To establish the biaxial strain in the (001) plane at which the density of Al8Se5S3 (Pm) equaled 3.09 g/cm³ to within 0.01 g/cm³, a series of PET-OMat-S+D3(BJ) calculations was run in UPET. Only the settings 0, +0.8, +1.6 and +2.4 % were available for the calculations.

The starting point was 0 %, with a result of 3.13 g/cm³.
The result was too high, so the next setting was taken on the side indicated by the relation that stretching a crystal usually lowers its density. +1.6 % was then calculated, giving 3.06 g/cm³.
A linear estimate from the last two runs placed the target near +0.91 %. The run at +0.8 %, the closest available setting, yielded 3.09 g/cm³.
This met the target of 3.09 g/cm³ within the tolerance, completing the search after three runs.